BaPI (Cc): adjusting biaxial strain in the (100) plane to obtain a required in-plane stress

For BaPI (Cc), the question is which biaxial strain in the (100) plane yields an in-plane stress of -0.29 GPa, within 0.04 GPa. The answer is sought through PBEsol calculations performed with VASP 6.6.1. The admissible settings are limited to -2.4, -1.2, +1.2 and +2.4 %.

Starting at -2.4 %, the value obtained is -0.38 GPa. At this stage the result is too low. It is known that more stretching needs more tensile stress. The search therefore moves to +1.2 %, where the value is 0.19 GPa. With the target bracketed by -2.4 % and +1.2 %, a setting in between, -1.2 %, is chosen. The result is -0.18 GPa. The search ends without a suitable setting. Settings -2.4 % and -1.2 % are adjacent and bracket the target of -0.29 GPa, but both results fall outside the tolerance. Of the two, -2.4 % comes closest, at -0.38 GPa. A straight line between them would meet the target near -1.9 %.